Using Quantum ESPRESSO with PBEsol, a series of runs for InAgW2O8 (P2/c) was made to locate the biaxial strain in the (001) plane that gives a minimum direct gap of 1.90 eV to within 0.01 eV. Only the settings -2.4, -1.6, -0.8 and 0 % were accessible in the calculations.

Starting at -1.6 %, the calculation yields 1.84 eV.

Because the value is too low and one point alone gives no direction, the next run is placed at -2.4 %. It yields 1.79 eV.

Next, -0.8 % is chosen as the available setting nearest to -0.64 %, where a straight line through the last two results meets the target. It gives 1.90 eV.

This lies within the tolerance, so the search ends here.